For TiSn2Se2S4 (P-3m1), the biaxial strain in the (0001) plane giving a mean nearest-neighbour distance of 2.5723 Å (within 0.0010 Å) is determined by PBE+D3(BJ) calculations in VASP. Calculations are available only at -1.6, -0.8, 0, +0.8 and +1.6 %.

We start at 0 % and obtain 2.5648 Å.

The value so far is too low. Since stretching a crystal usually moves its atoms apart, the next setting is +1.6 %, which gives 2.5798 Å.

The last two runs, joined by a straight line, point to about +0.80 %. The nearest setting, +0.8 %, gives 2.5722 Å.

With 2.5722 Å at +0.8 %, the search ends after three runs.